To find which of 13 films with (10-10) faces reaches a density of states near the Fermi level of 0.259 states/eV per atom within 0.030 states/eV per atom, the candidates are calculated one by one with PBEsol in Quantum ESPRESSO 7.5. Values of the mean nearest-neighbour distance, known from earlier calculations, are collected below for all candidates.

| candidate | crystal structure | film | mean nearest-neighbour distance (Å) |
|---|---|---|---|
| NbMo2(10-10) | – | 12 Å, Mo at the surface | 2.61 |
| Sc2Al(10-10) | – | 13 Å, Sc at the surface | 2.85 |
| Sc2In(10-10) | P6_3/mmc | 8.6 Å | 2.92 |
| LiCdCu2(10-10) | P6_3/mmc | 11.0 Å | 2.47 |
| AlCu(10-10) | R-3m | 5.6 Å | 2.49 |
| RhPb(10-10) | P6/mmm | 13.1 Å | 2.72 |
| AuPd(10-10) | R-3m | 6.5 Å | 2.73 |
| LaZnNi(10-10) | P-62m | 6.2 Å | 2.64 |
| CrPdSbP(10-10) | – | 7 Å, P at the surface | 2.49 |
| Pb(10-10) | hcp | 17.9 Å | 3.37 |
| TiTa2C3(10-10) | P-3m1 | 8.1 Å | 2.05 |
| Pd2Si(10-10) | P-62m | 22.4 Å | 2.43 |
| Ir(10-10) | hcp | 11.8 Å | 2.66 |

Among films with (10-10) faces, a larger mean nearest-neighbour distance has mostly gone with a higher density of states near the Fermi level in earlier results, and the choice of candidates follows this.

First, RhPb(10-10) is calculated, giving a density of states near the Fermi level of 0.643 states/eV per atom.

Since the value is too high, a crystal with a smaller mean nearest-neighbour distance is chosen next. This is Pd2Si(10-10), with 2.43 Å, and it gives 0.240 states/eV per atom.

Here the tolerance is met, and this crystal is the one that was looked for.